Among 14 crystals that contain oxygen, we look for one with a minimum direct gap of 4.2 eV within 0.1 eV, calculating candidates one at a time with vdW-DF-cx in SIESTA.

Values of formation energy for all candidates, taken from earlier calculations, are as follows.

| candidate | formation energy (eV/atom) |
|---|---|
| NbAlO4 (P2_12_12) | -2.949 |
| HfPbO3 (cubic perovskite) | -2.756 |
| ScInO3 (C2/m) | -2.669 |
| Ta2O5 (Cmmm) | -2.977 |
| MgZnO2 (P4/mmm) | -2.252 |
| ZnGeO2 (P4/nmm) | -1.168 |
| HfO2 (rutile) | -3.707 |
| GeSnO2 (Cmc2_1) | -1.293 |
| Li2HfWO6 (R3) | -2.784 |
| ZrHfO4 (P2_1/c) | -3.661 |
| ZrTiPb2O6 (Pmm2) | -2.638 |
| TaNbO5 (Cmcm) | -2.707 |
| ZrHfO4 (I4_1/a) | -3.713 |
| MgZn2Ge3O6 (P3m1) | -1.378 |

Previous results for crystals that contain oxygen link a higher formation energy mostly to a smaller minimum direct gap, and the choice is based on this.

1. The first candidate, MgZn2Ge3O6, gives 1.1 eV.
2. Being too low, the result calls for a lower formation energy. HfO2, with -3.707 eV/atom, gives 3.8 eV.
3. The value falls short of the target, so ZrHfO4 (I4_1/a), with a lower formation energy of -3.713 eV/atom, comes next and gives 4.2 eV.

The search therefore ends here, with this crystal as the one sought.